### Share of P replaced by As as a control on the mean nearest-neighbour distance of AlGa3In2P6 (Cm)

Using PBEsol in VASP 6.6.1, we look for the share of P replaced by As that brings the mean nearest-neighbour distance of AlGa3In2P6 (Cm) to 2.42 Å, allowing a tolerance of 0.01 Å. Calculations are available only at the following settings: 0, 16.7, 50, 83.3 and 100 %.

Starting at 100 %, the result is 2.48 Å. A value that is too high at the very end of the range leaves only one direction open. The search accordingly moves to 83.3 %, where the result is 2.46 Å.

The last two runs, joined by a straight line, point to roughly 50 %. At 50 %, the closest setting available, the value is 2.42 Å. That result is close enough to the target, so no further runs are needed. In total the search took three runs.